The task is to find, among 12 crystals that contain tungsten, one with a heat capacity at 300 K of 18.1 J/(K·mol of atoms), to within 0.1 J/(K·mol of atoms). Each candidate needs its own PET-OMAD-S calculation in UPET 0.3.1.

The table gives the mean atomic mass, already known, for every candidate.

```
candidate         mean atomic mass (u)
AlRu2W (Heusler)                   103
CrW (CsCl type)                    118
Cr3W (Fm-3m)                        85
TaW2Mo (P4/mmm)                    161
ZrWC2 (P-6m2)                       75
TaNbW2 (Pmmm)                      160
V3W (Fm-3m)                         84
TaNbRuW (F-43m)                    140
KW3 (Fm-3m)                        148
WAs (I4_1md)                       129
CuW (P4/nmm)                       124
NbW (Fd-3m)                        138
```

The choice follows a trend from earlier results for crystals that contain tungsten. Where the mean atomic mass is higher, the heat capacity at 300 K is mostly higher as well. For CuW, the first candidate, you obtain 24.1 J/(K·mol of atoms). That is too high, so the next candidate has a lower mean atomic mass: V3W, with 84 u. It gives 23.4 J/(K·mol of atoms). To bring the value down, you take ZrWC2, with a lower mean atomic mass (75 u), and obtain 18.1 J/(K·mol of atoms). That matches the target of 18.1 J/(K·mol of atoms), and the search ends after three runs.